## The volume per atom of Zn5HgTe6 (Cm) as a function of biaxial strain in the (100) plane, with a search for a target value

Using PBEsol in VASP 6.6.1, I searched for the biaxial strain in the (100) plane that gives Zn5HgTe6 (Cm) a volume per atom of 27.8 Å³, within 0.1 Å³. Only the settings -3, -2, -1 and 0 % can be calculated here.

My first run is at 0 % and yields 28.9 Å³. Because stretching a crystal usually gives it more volume and the current value is too high, the next setting to try is -1 %. It gives 28.5 Å³. The last two runs, joined by a straight line, point to about -2.8 %. I take -3 % as the nearest setting and obtain 27.8 Å³. This falls within the tolerance, so I ended the search.